The task is to find, among 12 crystals of space group P3m1 that contain sulfur, a crystal whose Young's modulus is 36.9 GPa. A deviation of 1.0 GPa is allowed. The calculations use PET-MAD-S 1.6 in UPET, one crystal after another. Each candidate's formation energy is known from earlier calculations and is shown in the table.

```
candidate    formation energy (eV/atom)
MgHgS2                            -0.94
MgZn2Hg3S6                        -0.70
ZnHgS2                            -0.59
Zn4TeS3                           -0.85
Hg4TeS3                           -0.19
CdHgSeS                           -0.52
MgPb2SeS2                         -0.96
InCuSeS                           -0.52
Hg6TeSe2S3                        -0.21
Mg3Zn3Se2S4                       -1.29
Cd2SeS                            -0.79
Cd4TeS3                           -0.73
```

What do earlier results tell us? For crystals of space group P3m1 that contain sulfur, the Young's modulus is mostly lower when the formation energy is higher. We pick candidates with this in mind. First we calculate Mg3Zn3Se2S4. This gives 63.8 GPa. This is too high. So we pick a crystal with a higher formation energy: MgZn2Hg3S6, with -0.70 eV/atom. It gives 51.4 GPa. The value is above the target. The next candidate should have a higher formation energy. We take CdHgSeS, whose formation energy is -0.52 eV/atom. The result is 40.1 GPa. We are too high. A crystal with a higher formation energy should help. Hg6TeSe2S3 has -0.21 eV/atom and gives 37.3 GPa. This matches the target of 36.9 GPa, so this crystal is the answer.